**Hunting through crystals of three elements for a target longitudinal speed of sound**

I had 11 crystals of three elements and wanted one with a longitudinal speed of sound of 13.51 km/s, give or take 0.40 km/s. Using AM05 in VASP, I calculated the longitudinal speed of sound for one candidate after another.

The table below lists the mean nearest-neighbour distance for every candidate, taken from earlier calculations.

```
candidate                  mean nearest-neighbour distance (Å)
Be4SO3 (P-43m)                                           1.752
B4SbAs3 (P-43m)                                          2.106
BaSnO3 (cubic perovskite)                                2.242
LiPd2Si (Heusler)                                        2.542
AlAgTe2 (P3m1)                                           2.734
ScH2F (P4/mmm)                                           1.961
B3PN2 (Imm2)                                             1.640
Zn2SeS (P-4m2)                                           2.366
Be4Se3O (P-43m)                                          1.938
Zn2SO (P-4m2)                                            2.097
B3PN2 (I-4m2)                                            1.668
```

To pick the next candidate, I leaned on a pattern seen in earlier results for crystals of three elements: where the mean nearest-neighbour distance is larger, the longitudinal speed of sound is mostly lower.

The first candidate is Zn2SeS, and its longitudinal speed of sound comes out as 4.80 km/s. That is too low, so next comes a crystal with a smaller mean nearest-neighbour distance: B3PN2 (Imm2), with 1.640 Å. It gives 13.55 km/s. That value is what I was looking for, so the search ends with this crystal.